Finding the share of F replaced by Cl that gives Rb2KAsF6 (Fm-3m) the wanted mean nearest-neighbour distance

The goal is a mean nearest-neighbour distance of 2.59 Å for Rb2KAsF6 (Fm-3m), with a tolerance of 0.02 Å, and the setting we vary is the share of F replaced by Cl. Each run is a PBEsol calculation in GPAW. Runs exist for 0, 50, 83.3 and 100 %. Those are the only settings we can pick from.

At 100 %, the first calculation comes out at 2.78 Å.

So the opening run was at the edge of the range, and it gave too high a value. There is no room to go further out, which means every remaining candidate is on one side. We take 50 % next and get 2.47 Å.

A linear estimate from the last two points puts the target near 69 %. So we go to 83.3 %, the closest available setting, and get 2.58 Å.

That is within the tolerance, so the search ends here, after three runs.

Putting it all together, this table shows each run in the sequence we did them.

| share replaced (%) | mean nearest-neighbour distance (Å) |
|---|---|
| 100 | 2.78 |
| 50 | 2.47 |
| 83.3 | 2.58 |